Finding the strain along [111] under uniaxial stress at which ScIn3N4 (Pm-3m) reaches a target transverse strain

To find out at which strain along [111] under uniaxial stress the transverse strain of ScIn3N4 (Pm-3m) equals 0.24 % to within 0.05 %, a series of PBE calculations was run in VASP. Only the settings -2.4, -1.2, +1.2 and +2.4 % were available for the runs.

A first run was made at +1.2 % and gave -0.24 %.

It is known that a crystal that is stretched in one direction usually shrinks across it. As the current value was too low, this pointed towards -2.4 %, and that run returned 0.52 %.

A linear estimate from the last two runs puts the target near -1.1 %, so I chose the nearest available setting, -1.2 %, where the result is 0.24 %.

The run at -1.2 % gives 0.24 %, which meets the target of 0.24 %, so the search ends after three runs.